Here it is shown how one of 10 crystals that contain silicon can be found with a minimum direct gap within 0.2 eV of 4.2 eV. Each calculation is made with RPBE in ABINIT and covers a single candidate. The crystal structures used here had been relaxed beforehand with a different method, PBEsol. The mean atomic mass of each candidate is already known and is listed in the following table.

\begin{tabular}{lr}
\hline
candidate & mean atomic mass (u) \\
\hline
YScSi2O7 (C2) & 27.5 \\
ZrSi3O8 (C2) & 25.3 \\
MgZnSi2N4 (Pc) & 25.2 \\
SnSiO4 (P2) & 35.1 \\
SiSnC2 (P3m1) & 42.7 \\
SiO2 (rutile) & 20.0 \\
GeSiO3 (cubic perovskite) & 29.7 \\
MgSiP2 (I-42d) & 28.6 \\
Si7Ge (Pmm2) & 33.7 \\
TiSiO4 (P2) & 23.3 \\
\hline
\end{tabular}

In earlier results for crystals that contain silicon, crystals with a higher mean atomic mass mostly showed a smaller minimum direct gap. Candidates are therefore picked with this trend in mind.

The calculation is first made for GeSiO3, giving 2.6 eV. A lower mean atomic mass should bring the value up, so TiSiO4 is chosen, with 23.3 u. Its result is 4.1 eV. Since the result is close enough to the target, 4.2 eV, this crystal is taken as the answer.